### A wanted mean nearest-neighbour distance for Ba3SrNb2O9 (P-3m1) by adjusting the share of Ba replaced by Ca

The question is which share of Ba replaced by Ca gives Ba3SrNb2O9 (P-3m1) a mean nearest-neighbour distance of 2.086 Å, with a tolerance of 0.004 Å. r2SCAN calculations in the unnamed code settle it. Only the settings 0, 33.3, 66.7 and 100 % are available for calculation, and no values in between can be run.

First, 33.3 %: the run gives 2.154 Å. Too high, but the direction is not yet clear from a single run. A second run at 0 % gives 2.173 Å. That moved away from the target. The next run is on the other side, at 66.7 %, and gives 2.101 Å.

The step helped but fell short. Further on, at 100 %, the result is 2.083 Å. Since the result is within the tolerance, the search ends. Exactly 2.086 Å would fall near 94.5 %, interpolated from the runs.